We look for the biaxial strain in the (010) plane that brings the volume per atom of In4Te2SeS (Fmm2) to 28.069 Å³. A deviation of 0.060 Å³ is allowed. The method is LDA, in CP2K. The choice of setting is limited to -1, 0, +1 and +2 %.

The first run is at 0 %. It gives 27.731 Å³. So far the value is too low. Since stretching a crystal usually gives it more volume, we move to +2 %. The result is 28.471 Å³.

A straight line through the last two runs reaches the target at about +0.9 %. The nearest available setting is +1 %. It gives 28.099 Å³. This is within the tolerance of the target value. We stop here after three runs.